**Biaxial strain in the (010) plane required for a target density in TiTaSi2 (Immm)**

For TiTaSi2 (Immm), runs with PBE in VASP 6.6.1 were used to locate the biaxial strain in the (010) plane that gives a density of 7.706 g/cm³ ± 0.020 g/cm³. Calculations are available only at the following settings: 0, +1, +2 and +3 %.

The search begins at +1 %, where the result is 7.654 g/cm³.

As stretching a crystal usually lowers its density, and the value obtained so far was too low, the search continued with 0 %. The result was 7.740 g/cm³. No setting meets the tolerance. The target of 7.706 g/cm³ lies between the results for the neighbouring settings 0 % and +1 %, but neither is close enough. The closer of the two is 0 %, with 7.740 g/cm³. A straight line between the two results reaches the target at about +0.4 %.